Objective: find the biaxial strain in the (0001) plane at which the band gap of Si3SnC4 (P3m1) reaches 1.860 eV within 0.020 eV. Each run is a G0W0@PBEsol calculation in VASP 6.6.1. Structural relaxation was performed separately, with PBE. Runs are available only at the following settings: 0, +0.75, +1.5 and +2.25 %.

The first run is made at 0 % and gives 1.742 eV.

The initial run, at the outermost available setting, gave a value that is too low. One side of the range is left. +0.75 % is tried next and yields 1.830 eV.

Moving further in the same direction, to +1.5 %, gives 1.909 eV.

No available setting meets the tolerance. The target of 1.860 eV falls between the results for +0.75 % and +1.5 %, which are adjacent settings. Closest result: 1.830 eV, with +0.75 %. A straight line between the two results gives the target at approximately +1.03 %.